We seek, among 13 crystals that contain germanium, one with a mean nearest-neighbour distance of 1.9392 Å (tolerance 0.0400 Å). Candidates are calculated one by one with r2SCAN in GPAW.

The table gives the known mean atomic mass of each candidate.

```
candidate     structure  mean atomic mass (u)
GeSn           wurtzite                    96
Si5Ge              Pmma                    36
Ta2Mo2Si5Ge3       Amm2                    76
Ge3PbO8            C2/m                    46
ZnGeO3              R-3                    37
Pt2Ir2SiGe3          Pm                   128
HfTi3Si4Ge4          C2                    60
TaGe          rock salt                   127
TiVSi2Ge2            C2                    50
Si3GeO8            Pmmm                    24
Si2GePbO8          P3m1                    39
Si2Ge3SnPbC          Pm                    76
Si2GeSnO8            C2                    31
```

Among crystals that contain germanium, a higher mean atomic mass has mostly gone with a larger mean nearest-neighbour distance in earlier results, and we use this to choose. Starting with Ta2Mo2Si5Ge3, the calculated mean nearest-neighbour distance is 2.6580 Å. Too high. We therefore take Si2GeSnO8, whose mean atomic mass is lower (31 u), and obtain 1.6663 Å. A linear estimate from the last two results gives a mean atomic mass of roughly 43 u. The closest remaining candidate is Ge3PbO8, at 46 u, which gives 1.9118 Å. This crystal therefore meets the requirement, which ends the search.